# Which of the crystals that contain oxygen has the density we want?

Here we have 9 crystals that contain oxygen, and we look for one with a density of 4.9 g/cm³, within 0.1 g/cm³. The density is calculated for one candidate at a time with r2SCAN in VASP.

We already have the mean atomic mass for all candidates, as listed here:

| candidate | structure | mean atomic mass (u) |
|---|---|---|
| BaSr2Ti3O9 | P4/mmm | 40 |
| BaTi2SnO7 | Imma | 42 |
| CaTiAl2O6 | R32 | 24 |
| VMnCuO4 | Cmcm | 33 |
| BaSrMn2O6 | P-6m2 | 43 |
| Sr3Zr2HfO9 | P4/mmm | 51 |
| WTeO6 | P4cc | 51 |
| CdSiO3 | C2/m | 38 |
| V2O3 | R-3c | 30 |

Earlier results tell us something useful about crystals that contain oxygen: when the mean atomic mass is higher, the density is mostly higher as well. This guides which candidate we pick.

We start with Sr3Zr2HfO9. Its density comes out as 6.0 g/cm³.

We are above the target, which points to a lower mean atomic mass. The next candidate is CdSiO3, with a mean atomic mass of 38 u, and it gives 5.8 g/cm³.

The value is above the target. We move to a lower mean atomic mass and pick CaTiAl2O6, with 24 u, which gives 4.1 g/cm³.

A straight line through the last two results puts the target at a mean atomic mass of about 31 u. Of the crystals left, V2O3 comes nearest, with 30 u, and it gives 4.9 g/cm³.

That is the crystal we wanted. The search ends here.